## Screening crystals that contain cadmium for a target mean nearest-neighbour distance

Using GPAW 26.7.0 with PBEsol, we calculate the mean nearest-neighbour distance of 12 crystals that contain cadmium, one at a time, until one reaches 2.352 Å within 0.020 Å. The candidates and their known mean atomic mass are as follows.

```
candidate     structure  mean atomic mass (u)
GaCd2CuS4         I-42m                    61
CdSe2              Pa-3                    90
Y2CdSe4          spinel                    87
NaAlCd2Te4        I-42m                    98
Cs2CdSeSO6          R3m                    53
CdF2           fluorite                    50
CdHg2Se3           P3m1                   125
MgCdSi2As2P2        P-4                    51
ZnCdTeSe           P3m1                    96
ScCd2Ru         Heusler                    93
Cd2Ge2Bi2AsP         C2                   112
CsKCdSe2          P-4m2                    88
```

Earlier results for crystals that contain cadmium show that those with a higher mean atomic mass mostly have a larger mean nearest-neighbour distance, which guides our choice among them.

The first candidate is NaAlCd2Te4, with a mean nearest-neighbour distance of 2.713 Å.

The result is above the target. Next is Cs2CdSeSO6, with a lower mean atomic mass of 53 u, giving 1.968 Å.

The value is too low, and Y2CdSe4, having a higher mean atomic mass of 87 u, is therefore examined. It gives 2.692 Å.

To bring the value down, the search moves to a lower mean atomic mass and takes GaCd2CuS4 (61 u), which gives 2.357 Å.

This crystal fits the search, and no further candidates need to be checked.